Finding the strain along [100] under uniaxial stress at which MgZn2O3 (C2/m) has the desired minimum direct gap

Calculations with mBJ, run in VASP 6.6.1, are used to find the strain along [100] under uniaxial stress that gives MgZn2O3 (C2/m) a minimum direct gap of 3.639 eV within 0.008 eV. The crystal structures had been relaxed beforehand with a different method, PBEsol. The available settings are limited to -0.8, 0, +0.8 and +1.6 %, and no runs can be made at other values.

At 0 %, the first calculation yields 3.654 eV.

The result exceeds the target. To find which way to go, a further run is made at -0.8 %, which gives 3.693 eV.

The change moved away from the target. A run on the other side, at +0.8 %, gives 3.614 eV.

Since 0 % and +0.8 % are neighbours among the available settings and bracket the target of 3.639 eV without either meeting the tolerance, no suitable setting exists. The better of the pair is 0 %, which gives 3.654 eV. A linear fit between the two results puts the crossing at about +0.30 %.